The maximum gap near the Fermi level of GaP (zinc blende) as a function of share of P replaced by Bi

The question for GaP (zinc blende) is at which share of P replaced by Bi its maximum gap near the Fermi level reaches 1.86 eV, within 0.05 eV. We answer it with r2SCAN calculations in the unnamed plane-wave code. We cannot choose the setting freely, because runs are possible only at 0, 3.7, 6.25 and 12.5 %.

A first calculation at 12.5 % yields 0.79 eV.

Since the first run, made at the end of the range, gave a value that was too low, every setting that could raise it lies on the same side. We take 6.25 % next and find 1.47 eV.

A linear estimate based on the last two runs places the target at roughly 2.7 %. At 3.7 %, the closest setting we can use, the result is 1.62 eV.

The direction is right, but the target has not been reached. The next run, at 0 %, yields 1.84 eV.

This agrees with the target within the tolerance, which concludes the search.